Finding the share of O replaced by S at which WO3 (ReO3 type) reaches a target volume per atom

At which share of O replaced by S does the volume per atom of WO3 (ReO3 type) reach 22.76 Å³, within 0.60 Å³? This section answers the question with PBEsol calculations in VASP. Calculations are available only at 0, 33.3, 66.7, 83.3 and 100 %.

The initial run is made at 100 % and gives 24.96 Å³. A value that is too high at the extreme setting of the range leaves only one direction open. The search continued with 83.3 % and obtained 22.66 Å³. This satisfies the tolerance around the target 22.76 Å³, and the search concludes after two runs.